Among 15 crystals of space group I4/mmm, a crystal with a maximum zone-centre phonon frequency without LO shift of 314.0 cm⁻¹, within 20.0 cm⁻¹, is sought. Candidates are calculated one after the other with PET-OMat-S in UPET 0.3.1.

Earlier calculations provide the volume per atom of every candidate, as shown below.

| candidate | volume per atom (Å³) |
|---|---|
| Al2Pt | 15.3 |
| TiGe3 | 17.2 |
| Pd3Ru2Si10 | 15.8 |
| In2AgS4 | 23.6 |
| Hg4CBr4 | 23.3 |
| Ti2NbN3 | 10.2 |
| Ge3Se2S | 21.9 |
| ZrAu2 | 19.0 |
| Ag5Pd3 | 16.8 |
| Zr7HfN8 | 12.1 |
| Co3Pd2Pt2 | 13.6 |
| CaPd2P2 | 17.0 |
| Zr3CN2 | 12.4 |
| Co2Ni3Si10 | 13.0 |
| Ta2Nb2C3 | 12.7 |

The selection is guided by a trend seen in earlier results for crystals of space group I4/mmm: where the volume per atom is larger, the maximum zone-centre phonon frequency without LO shift is mostly lower. A first calculation was made for Hg4CBr4, giving 353.0 cm⁻¹. Since the result was too high, In2AgS4 was chosen next for its larger volume per atom of 23.6 Å³. A value of 323.2 cm⁻¹ was obtained. With this result, the crystal sought is identified, and the search is stopped.